At which biaxial strain in the (001) plane does the in-plane stress of Ge7Sn (Pmm2) come to -1.01 GPa, within 0.20 GPa? Calculations with PBE in GPAW answer this. Runs are available only at the following settings: -1.6, -0.8, +0.8 and +1.6 %.

Starting at +0.8 %, the calculation gives 0.94 GPa.

The value so far is too high. Since more stretching needs more tensile stress, the next setting to try is -1.6 %, and it gives -2.16 GPa.

A linear estimate based on the last two runs suggests -0.71 %. Since -0.8 % is the nearest setting available, that is where the next run goes. It gives -1.11 GPa.

This is close enough to -1.01 GPa, so no further runs are needed.